Target: a lattice parameter c of 22.807 Å for TiSn3Se6S2 (P3m1), within 0.070 Å. The pressure is varied, and each run is calculated with PET-MAD-S 1.6+D3(BJ) in UPET. Runs can be made at 0, 1.5, 3 and 4.5 GPa and at no other settings.

Starting at 0 GPa, the result is 24.250 Å. The current value is too high, and pressure usually shortens the lattice parameters. The search therefore moves to 3 GPa, which yields 23.131 Å.

A linear estimate from the last two runs gives about 3.9 GPa. The closest setting available is 4.5 GPa, which yields 22.789 Å. The result is within tolerance, which ends the search after three runs.